**The biaxial strain in the (010) plane at which MgPbO2 (Amm2) reaches a chosen band gap**

Problem: find the biaxial strain in the (010) plane for which the band gap of MgPbO2 (Amm2) is 0.629 eV, within 0.007 eV. Method: calculations with PBE, carried out in SIESTA. The structures used here come from an earlier relaxation with PBEsol. We are restricted to runs at -1.5, -1, -0.5 and 0 %.

The search begins with a run at -0.5 %, which gives 0.675 eV.
This is too high, and a single run does not show which way to go, so a second run is made at -1.5 %. It gives 0.577 eV.
A linear estimate based on the last two runs gives about -0.97 %. Running at the nearest setting, -1 %, yields 0.626 eV.
That result is close enough to 0.629 eV, and the search stops after three runs.